At which pressure does the density of Hf3SiO8 (P2/m) come to 8.615 g/cm³, within 0.020 g/cm³? This was determined from PBEsol calculations in Quantum ESPRESSO 7.5. Runs can only be performed at the following settings: 0, 4, 8 and 12 GPa.

A first calculation was made at 0 GPa, giving 8.461 g/cm³. The value so far is too low. Since pressure raises the density, the next run uses 8 GPa, which gives 8.740 g/cm³. From a straight line through the two most recent results, the target should be met near 4.4 GPa. The run was made at 4 GPa, the nearest possible setting, giving 8.602 g/cm³. That lies within the tolerance, and no further runs were needed.